Goal: a maximum zone-centre phonon frequency without LO shift of 459.83 cm⁻¹ for SiGe (P-6m2), within 1.00 cm⁻¹, by adjusting the biaxial strain in the (10-10) plane. Calculations: PBE, CP2K 2026.2. I have -1.5, -1, -0.5 and 0 % to choose from when setting up runs, and nothing in between.

Starting at -0.5 %, I get 462.57 cm⁻¹. Since the result is too high and I could not yet tell which way to move, I tried -1 %: 468.26 cm⁻¹. Moving that way made it worse, so I went to the other side, to 0 %, and got 456.87 cm⁻¹. The two neighbouring settings -0.5 % and 0 % enclose the target of 459.83 cm⁻¹, but both results miss it by more than the tolerance. The best I have is -0.5 %, which gives 462.57 cm⁻¹. By linear interpolation, the target would sit at about -0.26 %.